Finding a suitable minimum direct gap among crystals of space group C2/c that contain germanium

Which of 8 crystals of space group C2/c that contain germanium has a minimum direct gap of 0.8 eV, to within 0.1 eV? We calculate the minimum direct gap for one candidate at a time, using r2SCAN in VASP 6.6.1.

Here is the volume per atom of each candidate, as found in earlier calculations.

| candidate | volume per atom (Å³) |
|---|---|
| Al2Ge2O7 | 11.48 |
| Ge2SnO6 | 13.34 |
| Si2GeO6 | 10.86 |
| MgZnGe2O6 | 11.03 |
| SiGe2 | 21.81 |
| Ge3TeSe2 | 23.82 |
| CaGe2O5 | 11.46 |
| SiGe | 21.33 |

For crystals of space group C2/c that contain germanium, earlier results suggest that the minimum direct gap is mostly smaller where the volume per atom is larger. This is our guide in choosing the next candidate.

First, CaGe2O5: the calculation gives 3.4 eV. We are above the target, so we go to SiGe2, whose volume per atom is larger at 21.81 Å³. This gives 0.9 eV. This lies within the tolerance, so we have found our crystal after two runs.